The question is at what strain along [110] under uniaxial stress the density of Ba2SnPbO6 (P4/mmm) equals 7.62 g/cm³, give or take 0.01 g/cm³. Each run is a PBEsol calculation in SIESTA. Keep in mind that runs are restricted to -1, -0.5, 0, +0.5 and +1 %.

Run one is at 0 % and yields 7.57 g/cm³. So far the result is too low. We know that stretching a crystal usually lowers its density. That points to -0.5 %, which gives 7.60 g/cm³. Drawing a straight line through the last two results gives roughly -0.83 %. The nearest setting we can use is -1 %, and it gives 7.62 g/cm³. Good enough. The search is finished.